**Protocol: finding a chosen minimum direct gap within a set of crystals that contain gallium**

This experiment searches 10 crystals that contain gallium for a minimum direct gap of 2.1 eV, allowing 0.1 eV either way. Each candidate is calculated separately with PBE, using CP2K. Structural relaxation was not part of these runs. It had been done before, with PBEsol. As a guide, the mean atomic mass of each candidate, already known, is listed in the following table.

```
candidate     structure  mean atomic mass (u)
YAlGa2N4           P3m1                    39
GaIn2N3           P-3m1                    57
Al3Ga3In2N8          Pm                    39
SrZrGa2O6           R32                    41
GaIn3P4             R3m                    67
GaBSO2             Ima2                    29
ScAl2GaO6         I-42m                    26
GaInBN3              Cm                    40
Sc2Zn2AlGaO8         Pm                    32
Al4Ga3As5P2          Cm                    54
```

Earlier results for crystals that contain gallium show that those with a higher mean atomic mass mostly have a smaller minimum direct gap. This guides the choice of the next candidate.

1. Starting with Al4Ga3As5P2, the calculated minimum direct gap is 1.5 eV.
2. Because the last result falls short of the target, GaInBN3 is taken next for its lower mean atomic mass of 40 u. Its result is 1.3 eV.
3. With GaInBN3 the value moved away from the target, contrary to the rule of thumb. The mean atomic mass evidently does not decide everything, and the search goes on. Since the value is too low, the next crystal should have a lower mean atomic mass. The choice is GaBSO2, at 29 u, and it yields 2.2 eV.

This value satisfies the tolerance, and the search among the crystals stops with this one.